# The band gap across films that contain gallium and the search for a target value

Among 15 films that contain gallium, which one reaches a band gap of 1.699 eV, within 0.060 eV? We calculate the band gap with PBEsol in Quantum ESPRESSO 7.5, candidate by candidate.

For each candidate, earlier calculations provide the mean nearest-neighbour distance. These values are collected below.

| candidate | crystal structure | film | mean nearest-neighbour distance (Å) |
|---|---|---|---|
| GaInAsN(11-20) | P3m1 | 7.5 Å | 2.07 |
| GaN(110) | zinc blende | 9.6 Å | 1.91 |
| Ga2InAs3(110) | Cmc2_1 | 4.0 Å | 2.43 |
| Ga3AsP2(11-20) | P3m1 | 3.9 Å | 2.31 |
| LaGaO3(11-20) | R-3c | 8.3 Å | 2.02 |
| GaIn3N4(010) | Cm | 5.2 Å | 2.00 |
| GaInO3(11-20) | R3c | 7.9 Å | 1.94 |
| ScGaN2(11-20) | P3m1 | 10.1 Å | 1.95 |
| AlGa2N3(11-20) | P3m1 | 7.9 Å | 1.87 |
| GaBi(001) | P4/nmm | 4.7 Å | 2.91 |
| GaInBiSb(11-20) | R3m | 9.1 Å | 2.73 |
| GaInSbAs(11-20) | R3m | 4.3 Å | 2.51 |
| AlGaInP3(11-20) | P3m1 | 4.0 Å | 2.33 |
| GaInBi2(11-20) | P3m1 | 9.2 Å | 2.77 |
| AlGa3As2P2(010) | Cm | 7.9 Å | 2.36 |

Earlier results for films that contain gallium show a trend. Those with a larger mean nearest-neighbour distance mostly have a smaller band gap. We use this to guide the choice.

We calculate GaBi(001) first. Its band gap is 0.000 eV.

Too low. The next choice is GaInAsN(11-20), whose mean nearest-neighbour distance is smaller, at 2.07 Å. Its result is 0.571 eV.

We are below the target. We pick a crystal with a smaller mean nearest-neighbour distance. That is AlGa2N3(11-20), with 1.87 Å, and it gives 1.730 eV.

This crystal is the one sought. The search took three runs.